**Mean nearest-neighbour distance of B6P (R-3m) as a function of pressure**

Problem: at which pressure does the mean nearest-neighbour distance of B6P (R-3m) reach 1.734 Å, within 0.002 Å? Calculations with PBEsol in GPAW 26.7.0 answer this. The calculations are restricted to the settings 0, 5, 10 and 15 GPa.

First run: 0 GPa, result 1.761 Å. The current result is too high. It is known that pressure usually brings the atoms closer together. The search therefore moves to 5 GPa, which yields 1.747 Å.

Fitting a straight line to the last two runs gives roughly 9.6 GPa. The closest setting is 10 GPa, where the value is 1.733 Å. The deviation from the target 1.734 Å is within the tolerance. The search ends here.